The aim here is to find the biaxial strain in the (0001) plane at which HfW3Mo2N6 (P-3m1) has a mean nearest-neighbour distance of 2.163 Å, within 0.001 Å. The mean nearest-neighbour distance was calculated with PBEsol in Quantum ESPRESSO. The setting can take only the values -2, -1, 0, +1 and +2 %, and no other values were available for the calculations.

We started at 0 %, which gives 2.175 Å. At this point the value is too high. It is known that stretching a crystal usually moves its atoms apart. Following this, we chose −2 %, which gives 2.160 Å. The target therefore lies between the results at −2 % and 0 %, so the next run is at −1 %, between the two. It gives 2.167 Å. No available setting meets the tolerance. The results for −2 % and −1 %, which are neighbours, bracket the target of 2.163 Å, and of the two, −2 % comes closest with 2.160 Å. Linear interpolation puts the target at about −1.6 %.